# Matching a target maximum zone-centre phonon frequency without LO shift within crystals that contain zirconium

The task is to find, among 12 crystals that contain zirconium, one with a maximum zone-centre phonon frequency without LO shift of 787 cm⁻¹ within 20 cm⁻¹. Each candidate is calculated in turn with PET-MAD-S 1.6 in UPET 0.3.1.

The mean atomic mass of each candidate is already known:

```
candidate     structure  mean atomic mass (u)
Zr2Si3Ge5           R3m                    63
Zr3Hf2Ti3Si8       Pmm2                    62
Zr2CdPbS6          Pmm2                    69
ZrH            P4_2/mmc                    46
Zr2HfCN2         I4/mmm                    67
Zr3Sn3N8           Imm2                    53
ZrZn3             Fm-3m                    72
ZrTa2NbSi2         Fmm2                   100
Zr2TaSi3C6         P3m1                    43
Zr2HfCN2           Imm2                    67
ZrTi4N5          I4/mmm                    35
ZrNbGe4            F222                    79
```

Since earlier results for crystals that contain zirconium mostly pair a higher mean atomic mass with a lower maximum zone-centre phonon frequency without LO shift, this trend directs the search.

Starting with Zr3Hf2Ti3Si8, the result is 380 cm⁻¹. The result lies below the target, so Zr2TaSi3C6, whose mean atomic mass is lower at 43 u, is tried. It gives 843 cm⁻¹. By a linear estimate from the last two results, the target lies at a mean atomic mass near 45 u. Closest among the rest is ZrH, at 46 u, which gives 1438 cm⁻¹. Against the rule of thumb, ZrH moved the value away from the target. The mean atomic mass alone does not decide, and the search goes on. Since the value is too high, the search moves to a higher mean atomic mass. The choice is Zr3Sn3N8 (53 u), which gives 793 cm⁻¹. That matches the target of 787 cm⁻¹, and the search stops after four runs.